This entry records a search among 15 crystals that contain titanium for one with a formation energy of -2.25 eV/atom, to within 0.10 eV/atom. Candidates are calculated one after another using PBE in SIESTA. The candidates and their mean nearest-neighbour distance, as obtained in earlier calculations, are as follows.

```json
[
  {"candidate": "HfTi2CN2", "structure": "Imm2", "mean nearest-neighbour distance (Å)": 2.16},
  {"candidate": "ZrTi2TaSi4", "structure": "Pmmm", "mean nearest-neighbour distance (Å)": 2.61},
  {"candidate": "Ti6ZnSn", "structure": "P-6m2", "mean nearest-neighbour distance (Å)": 2.89},
  {"candidate": "ZrTi2MoSi4", "structure": "Pmmm", "mean nearest-neighbour distance (Å)": 2.59},
  {"candidate": "TiGeSe4", "structure": "Cmmm", "mean nearest-neighbour distance (Å)": 2.57},
  {"candidate": "TiMoC2", "structure": "P-3m1", "mean nearest-neighbour distance (Å)": 2.21},
  {"candidate": "Ca2ZrTiO6", "structure": "Fm-3m", "mean nearest-neighbour distance (Å)": 2.13},
  {"candidate": "TiFeO3", "structure": "R3c", "mean nearest-neighbour distance (Å)": 1.93},
  {"candidate": "TiFeSb2O6", "structure": "Pmm2", "mean nearest-neighbour distance (Å)": 1.95},
  {"candidate": "ZrTi2MoGe4", "structure": "C2/m", "mean nearest-neighbour distance (Å)": 2.60},
  {"candidate": "TiTa3O8", "structure": "P2/m", "mean nearest-neighbour distance (Å)": 2.01},
  {"candidate": "Hf4TiN5", "structure": "C2/m", "mean nearest-neighbour distance (Å)": 2.22},
  {"candidate": "TiWSi4", "structure": "Cmme", "mean nearest-neighbour distance (Å)": 2.64},
  {"candidate": "TiNb5N6", "structure": "Cmmm", "mean nearest-neighbour distance (Å)": 2.18},
  {"candidate": "TiVRe", "structure": "Imma", "mean nearest-neighbour distance (Å)": 2.69}
]
```

Previous results for crystals that contain titanium point to a common tendency, namely that a larger mean nearest-neighbour distance mostly accompanies a higher formation energy. This informs the choice.

First, TiFeSb2O6 was calculated, giving -1.68 eV/atom. Too high. Following the rule of thumb, TiFeO3 was chosen next for its smaller mean nearest-neighbour distance of 1.93 Å, and it gave -2.29 eV/atom. The result for TiFeO3, -2.29 eV/atom, meets the target. It was found after two runs.